We search 12 selenium-doped crystals for a substitution energy of 7.36 eV, within 0.20 eV, calculating one candidate at a time with SevenNet-l3i5 in SevenNet.

Known from earlier work, the change in volume per atom of each candidate is shown below.

```
candidate  crystal structure                                                               defect  change in volume (%)
Ca3SbN                 Pm-3m                                           Se-doped, cell of 35 atoms                 −0.33
Cd5Te4S                  R3m                                           Se-doped, cell of 30 atoms                 −1.26
Cs2RbF3                 Fmmm  Se-doped, −1.2% biaxial strain in the (110) plane, cell of 30 atoms                  2.50
InAs             zinc blende                                           Se-doped, cell of 32 atoms                  0.26
LiNbO2              P6_3/mmc                                           Se-doped, cell of 32 atoms                 10.19
MnS                     R-3m                                           Se-doped, cell of 28 atoms                  1.54
Li6LaYBi4               P2/m                                           Se-doped, cell of 24 atoms                 −1.34
YGaO3                 P6_3cm                                           Se-doped, cell of 30 atoms                  4.98
SrCuSb              P6_3/mmc                                           Se-doped, cell of 24 atoms                 −0.82
SrBi2O6                P-31m                                           Se-doped, cell of 27 atoms                  3.86
AlN                rock salt                                           Se-doped, cell of 32 atoms                  8.93
Al4As3P                  R3m                                           Se-doped, cell of 32 atoms                  1.06
```

Previous work on selenium-doped crystals shows that their changes in volume per atom and substitution energies mostly increase together, which guides the selection.

1. We begin with Se-doped Al4As3P. Its substitution energy comes out as −0.13 eV.
2. Too low. The next candidate should have a larger change in volume per atom, so we take Se-doped AlN (8.93 %). Its result is 7.42 eV.

Its value matches the target of 7.36 eV within the tolerance, so this is the crystal the search looked for.